# Control of the static permittivity of KF (rock salt) through the biaxial strain in the (111) plane

To find the biaxial strain in the (111) plane that gives KF (rock salt) a static permittivity of 6.57 within 0.06, I ran a series of PBE calculations with VASP 6.6.1. Only a fixed set of settings could be run, namely 0, +1.2, +2.4 and +3.6 %.

The first run, at 0 %, gave 6.40. At the extreme setting used first, the result came out too low. This left settings on one side only, and the following run, at +2.4 %, gave 6.97.

A linear estimate from the last two results puts the target near +0.7 %. I used the closest available setting, +1.2 %, which gave 6.68. This search found no suitable setting. For the neighbouring settings 0 % and +1.2 %, the results lie on either side of 6.57, each outside the tolerance. I take +1.2 %, at 6.68, as the closest, and linear interpolation suggests about +0.7 %.